At what biaxial strain in the (001) plane does the mean nearest-neighbour distance of MgAg2SiS4 (I-4) reach 2.2891 Å, within 0.0009 Å? Calculations with PBEsol in Quantum ESPRESSO answer this question. Only the settings 0, +1.5, +3 and +4.5 % can be computed.

The search starts at 0 %, where the value is 2.2709 Å. The value so far is too low. It is known that stretching a crystal usually moves its atoms apart. The next setting is therefore +3 %, on the side this points to. It gives 2.2828 Å. The last two runs define a straight line. It meets the target at roughly +4.6 %, so the next run is at +4.5 %. The value is 2.2893 Å. The tolerance is satisfied. The search therefore ends.